Target: a pressure of 2.5 GPa for Sn (fcc), within 0.4 GPa, set by volume per atom. Runs use BLYP in the unnamed plane-wave code. The accessible settings are limited to 27.167, 28.402, 29.637, 30.872, 32.105 and 33.341 Å³.

First run: 32.105 Å³, with -1.1 GPa. With the value too low and given that a smaller volume means a higher pressure, the next run uses 29.637 Å³. It gives 1.7 GPa. A linear estimate from the last two runs puts the target near 28.9 Å³. The closest setting available is 28.402 Å³, which gives 3.6 GPa. The search ends without a match. Settings 28.402 Å³ and 29.637 Å³ are neighbours whose results bracket 2.5 GPa, yet both fall outside the tolerance. Closest is 29.637 Å³, at 1.7 GPa, and a straight line between the two results meets the target near 29.1 Å³.

The table lists every run above in the order in which it was made.

| volume per atom (Å³) | pressure (GPa) |
|---|---|
| 32.105 | -1.1 |
| 29.637 | 1.7 |
| 28.402 | 3.6 |